### Finding the thickness of a film with (001) faces at which Rh (fcc) reaches a target mean nearest-neighbour distance

Calculations with r2SCAN in VASP are used to find the thickness of a film with (001) faces that brings the mean nearest-neighbour distance of Rh (fcc) to 2.662 Å, within 0.001 Å. Calculations can be done at 5.7, 9.4, 13.2 and 17 Å and at no other setting.

The first run, at 5.7 Å, gives 2.639 Å. A value that is too low at the outermost setting leaves a single direction open. The search therefore continues with 13.2 Å and obtains 2.658 Å.

The last step went the right way but not far enough, so the next run is at 17 Å, further on. It gives 2.662 Å. With this value the target of 2.662 Å is met, and no further run is needed.

Every run described above is included in the table below, which keeps the order in which the runs were made.

\begin{tabular}{lr}
\hline
thickness (Å) & mean nearest-neighbour distance (Å) \\
\hline
5.7 & 2.639 \\
13.2 & 2.658 \\
17 & 2.662 \\
\hline
\end{tabular}